At which biaxial strain in the (11-20) plane does the volume per atom of BaTiO3 (R3m) come to 12.134 Å³, within 0.030 Å³? This is determined by calculations with LDA in GPAW. The available settings are limited to -1.6, -0.8, 0, +0.8 and +1.6 %, and no runs are possible in between.

The initial calculation is made at 0 % and returns 12.404 Å³. Status: the value is too high. It is known that stretching a crystal usually gives it more volume. Setting -1.6 % lies on the side this indicates, and its result is 12.114 Å³. That meets the target of 12.134 Å³ within the set tolerance, so no further runs are needed. From the runs, the setting for exactly 12.134 Å³ is estimated by interpolation at about -1.490 %.